### Tuning the lattice parameter b of TiNbO4 (Imm2) by share of O replaced by N

At which share of O replaced by N does the lattice parameter b of TiNbO4 (Imm2) come to 6.17 Å? The answer is found by calculations with PBEsol in VASP 6.6.1. A deviation of up to 0.01 Å is accepted. Only the settings 0, 6.25, 12.5 and 25 % are available for runs.

A first calculation is made at 6.25 %. It returns 6.13 Å. The result lies below the target. The direction of change is not yet known. The next run, at 25 %, gives 6.27 Å. Fitting a straight line to the last two runs gives an estimate of 11.6 %. The run is made at 12.5 %, the nearest available setting. The result is 6.16 Å. This meets the tolerance. The workflow ends the search.